The task is to find, among 15 crystals that contain tantalum, one with a minimum direct gap within 0.100 eV of 1.201 eV. Each candidate requires a separate BLYP calculation in SIESTA 5.4.2.

The following table gives the known mean atomic mass of all candidates.

| candidate | mean atomic mass (u) |
|---|---|
| YTaO4 (P2/c) | 56 |
| Li3TaO4 (Pmn2_1) | 33 |
| NaLiTa2O6 (R32) | 49 |
| Ta2O5 (Cm) | 63 |
| TaNbO5 (Pm) | 51 |
| Ta2O5 (C2/c) | 63 |
| LuTaO4 (P2/c) | 70 |
| ScTaPd2Pb2 (R3m) | 142 |
| TaAgO3 (cubic perovskite) | 67 |
| ScTaPd2Si2 (R3m) | 82 |
| ScTaPd2Ge2 (R3m) | 97 |
| Ta2O5 (Cmmm) | 63 |
| KTaO3 (cubic perovskite) | 54 |
| ScTaO4 (P2/c) | 48 |
| LaTaO4 (P2/c) | 64 |

In earlier results for crystals that contain tantalum, the minimum direct gap mostly falls as the mean atomic mass rises: a higher mean atomic mass goes with a smaller minimum direct gap. The candidates are chosen accordingly.

The first run, on Li3TaO4, yields 5.347 eV. Since the value lies above the target, ScTaPd2Ge2 is chosen for its higher mean atomic mass of 97 u. It yields 1.169 eV. With this result the crystal matches the target of 1.201 eV within the tolerance, and the search stops.